At which share of Ge replaced by C does the volume per atom of Si3Ge5 (P3m1) come to 11.561 Å³, within 0.600 Å³? Calculations with PBE in VASP 6.6.1 answer this. Runs are possible at 0, 20, 60, 80 and 100 % only.

The search begins at 60 %, which yields 14.133 Å³. The value is too high, and a single run gives no direction, so the next run uses 0 %. It yields 22.344 Å³. A straight line through the two latest results meets the target near 79 %. The closest available setting is 80 %, which gives 11.174 Å³. The value falls within the tolerance of the target, which ends the search.

The runs above are summarized in the next table, in the order in which they took place.

```json
[
  {"share replaced (%)": 60, "volume per atom (Å³)": 14.133},
  {"share replaced (%)": 0, "volume per atom (Å³)": 22.344},
  {"share replaced (%)": 80, "volume per atom (Å³)": 11.174}
]
```